### Screening films with (11-20) faces for a target ionisation energy

The task was to identify which of 8 films with (11-20) faces has an ionisation energy of 5.8 eV within 0.1 eV. The ionisation energy was computed successively for individual candidates with r2SCAN in the unnamed plane-wave code. Prior to these calculations, the geometries were relaxed with PBE. The following table gives the band gap of the candidates, taken from earlier calculations.

```json
[
  {"candidate": "Ga5AsP4(11-20)", "crystal structure": "R3m", "film": "7.9 Å", "band gap (eV)": 1.5},
  {"candidate": "KSbO3(11-20)", "crystal structure": "R-3", "film": "5.5 Å", "band gap (eV)": 3.0},
  {"candidate": "Ga2SbAs(11-20)", "crystal structure": "R3m", "film": "6.4 Å", "band gap (eV)": 0.4},
  {"candidate": "SiSnC2(11-20)", "crystal structure": "P6_3mc", "film": "8.4 Å", "band gap (eV)": 0.5},
  {"candidate": "AlBAs2(11-20)", "crystal structure": "R3m", "film": "16.7 Å", "band gap (eV)": 0.5},
  {"candidate": "Al2Ga2InSb5(11-20)", "crystal structure": "R3m", "film": "4.5 Å", "band gap (eV)": 1.4},
  {"candidate": "GaInBAs3(11-20)", "crystal structure": "P3m1", "film": "7.9 Å", "band gap (eV)": 0.9},
  {"candidate": "AlGa2In2As5(11-20)", "crystal structure": "R3m", "film": "4.2 Å", "band gap (eV)": 1.9}
]
```

For films with (11-20) faces, earlier results indicate that the ionisation energy is mostly higher where the band gap is larger. The search made use of this relation.

For GaInBAs3(11-20), the first candidate, the calculation yields 5.0 eV. To raise the result, we selected a crystal with a larger band gap: AlGa2In2As5(11-20), at 1.9 eV. Its calculation yields 5.5 eV. With the value below the target, the search moved to KSbO3(11-20), a crystal with a larger band gap (3.0 eV), which gives 6.4 eV. The search concluded without a match. On the basis of the results obtained and the rule that guided the selection, the desired crystal should have a band gap between 1.9 eV and 3.0 eV, but none of the untried candidates falls within this interval. The closest result was that of AlGa2In2As5(11-20), at 5.5 eV.